This section looks for the strain along [11-20] under uniaxial stress that brings the transverse strain of HfTi3AlN3 (P-6m2) to −0.45 % within 0.05 %. Each run is a PET-OMat-S calculation in UPET. Runs can only be done at the following settings: -2, -1, +1 and +2 %.

At −2 %, our first calculation gives 0.45 %. It helps to remember that a crystal that is stretched in one direction usually shrinks across it. Our value is too high, so +1 % is the next setting on the right side, and it gives −0.22 %. From the last two runs, a linear estimate puts the target at roughly +2.0 %. We run at +2 %, as close as we can get, and obtain −0.45 %. That is close enough to −0.45 %, and the search ends after three runs.